Here is how I found the pressure at which Si3CO8 (C2/m) has a minimum direct gap of 2.981 eV, to within 0.020 eV. All runs were done with PBE in SIESTA 5.4.2. Bear in mind that the calculations can be set up at 0, 4, 8 and 12 GPa and at no other settings.

The first setting was 8 GPa, with a result of 3.045 eV. The value was too high. A single run says nothing about the direction, so the second run went to 12 GPa, where the result was 2.942 eV. No setting reached the target in the end. 8 GPa and 12 GPa are neighbours among the available settings, and 2.981 eV lies between their results, yet neither result falls within the tolerance. The closer of the two is 12 GPa, with 2.942 eV, and a straight line between them reaches the target at about 10.5 GPa.